TaCr3CN3 (P3m1): the strain along [0001] under uniaxial stress needed for a target volume per atom

At which strain along [0001] under uniaxial stress does the volume per atom of TaCr3CN3 (P3m1) reach 8.748 Å³, within 0.007 Å³? PBEsol calculations in the unnamed code answer this. The accessible settings are limited to -1.6, -0.8, 0, +0.8 and +1.6 %.

The first run, at 0 %, gives 8.715 Å³. The value so far is too low. Since stretching a crystal usually gives it more volume, the next run uses +0.8 %, which gives 8.749 Å³. That result meets the target of 8.748 Å³ within the tolerance. The search stops after two runs. By interpolation, the setting for exactly 8.748 Å³ is about +0.776 %.